## Target formation energy search across crystals that contain indium

Goal: find which of 13 crystals that contain indium has a formation energy of −0.2758 eV/atom, within 0.0400 eV/atom. We calculate the formation energy one candidate at a time with PBEsol in VASP 6.6.1.

Earlier calculations give the mean nearest-neighbour distance for each candidate, listed in the table below.

| candidate | mean nearest-neighbour distance (Å) |
|---|---|
| GaInBiAs (Cm) | 2.5920 |
| InS (wurtzite) | 2.6243 |
| ZnIn4NiO8 (F-43m) | 2.0531 |
| Al5In2Sb5P2 (Cm) | 2.5483 |
| InAg3Au (R3m) | 2.8724 |
| ScAlIn2N4 (C2/m) | 2.1720 |
| In2CuAg3Au2 (Pmm2) | 2.7839 |
| MgInSiN3 (Cc) | 1.8591 |
| GaIn3Se4 (I-42m) | 2.6707 |
| In2BiAs (I-42d) | 2.7157 |
| MgHfIn2Se4 (P-3m1) | 2.6529 |
| YSc3AlInAs6 (Pmm2) | 2.7200 |
| AlIn3P4 (P3m1) | 2.4734 |

Earlier results for crystals that contain indium show that those with a larger mean nearest-neighbour distance mostly have a higher formation energy. This guides the choice of candidates.

We begin the search at ZnIn4NiO8, which yields −1.4194 eV/atom. Below target, so a larger mean nearest-neighbour distance is next: InAg3Au (2.8724 Å) gives 0.0134 eV/atom. Linear estimate: a mean nearest-neighbour distance of about 2.7070 Å. Nearest remaining candidate: In2BiAs (2.7157 Å). Result: −0.0529 eV/atom. We fit a straight line to the last two results and find a mean nearest-neighbour distance of about 2.1889 Å. Among the rest, ScAlIn2N4 (2.1720 Å) is nearest. It gives −0.6884 eV/atom. A straight line through the last two results puts the target at a mean nearest-neighbour distance of about 2.5250 Å. Of the candidates left, Al5In2Sb5P2 comes nearest (2.5483 Å) and gives −0.1642 eV/atom. From the last two results, a straight line places the target at a mean nearest-neighbour distance of about 2.4682 Å. AlIn3P4, with 2.4734 Å, lies closest and yields −0.2710 eV/atom. That matches −0.2758 eV/atom, and the search ends with this crystal after six runs.